For LiCl (rock salt) we seek the share of Cl replaced by I that brings its volume per atom to 21.592 Å³, allowing a tolerance of 0.500 Å³. The calculations are run with PET-OMAD-S in UPET 0.3.1. We are restricted to the settings 0, 25, 50, 75 and 100 %, since runs are possible at these and at no others.

The opening run is made at 100 %, and it returns 25.652 Å³. The opening run, at an extreme setting, gave too high a value. That leaves settings on a single side. Next is 75 %, with a result of 23.703 Å³. Drawing a straight line through the two most recent results, we expect the target near 48 %. We therefore run at 50 %, the closest setting to hand, and obtain 21.522 Å³. This meets the target of 21.592 Å³ within the tolerance, and the search ends after three runs.